The goal is a lattice parameter c of 3.185 Å for SnO2 (rutile), within 0.002 Å, by adjusting the pressure. The runs below were done with PBEsol in VASP 6.6.1. Only the following settings can be run: 0, 4, 8 and 12 GPa.

The first run, at 0 GPa, gives 3.217 Å. Here it helps to recall that pressure usually shortens the lattice parameters. The value is currently too high, so the next run uses 8 GPa and gives 3.195 Å. A linear estimate based on the last two runs suggests 11.6 GPa. The closest setting is 12 GPa, and the calculation there gives 3.185 Å. This result is close enough to 3.185 Å, and the search ends after three runs.

To keep track, this table collects each run mentioned above in chronological order.

```
pressure (GPa)	c (Å)
0	3.217
8	3.195
12	3.185
```